**Screening of crystals of space group P-6m2 for a target mean nearest-neighbour distance**

From 12 crystals of space group P-6m2, a crystal with a mean nearest-neighbour distance of 2.37 Å, within 0.04 Å, was sought. Each candidate was calculated individually with r2SCAN+rVV10 in VASP.

The search was guided by the known mean atomic mass of each candidate, given in the table below.

```
candidate  mean atomic mass (u)
VWS4                         61
GaInSe2                      86
CdPbSe2                     119
CaZnGeBi2                   119
WTeS                        114
ZrHfNi6                      78
Mo3SnSe8                     87
Mo3SnTe8                    119
W3MoS8                       75
NiIrRu2                     113
BP                           21
ScBN2                        21
```

Earlier results for crystals of space group P-6m2 showed that those with a higher mean atomic mass mostly had a larger mean nearest-neighbour distance. This guided the choice of candidates.

A first calculation for WTeS yielded a mean nearest-neighbour distance of 2.57 Å. The next candidate, Mo3SnSe8, was chosen for its lower mean atomic mass of 87 u, because the previous value was too high. It gave 2.58 Å. With Mo3SnSe8, the value departed from the target, contrary to the guide. Since the mean atomic mass was evidently not the only influence, more candidates were tried. Since the value exceeded the target, the next candidate had a lower mean atomic mass. This was VWS4 (61 u), which gave 2.38 Å. This crystal was therefore the one sought, and the search ended.